This search finds the biaxial strain in the (111) plane that brings the in-plane stress of PbF2 (fluorite) to 2.865 GPa, with a tolerance of 0.300 GPa. All runs were done with LAK in VASP 6.6.1. For this question, the choice is limited to -3, -1.5, +1.5 and +3 %, since those are the only settings at which runs are possible.

Starting at -1.5 %, we obtain -1.579 GPa. The current value is too low, and more stretching needs more tensile stress. This points to +1.5 % as the next setting. The run gives 1.450 GPa. The last two runs suggest, by a straight line, a setting of about +2.9 %. At +3 %, the closest available, the result is 2.762 GPa. This falls inside the tolerance, so no further runs are needed. In total the search took three runs.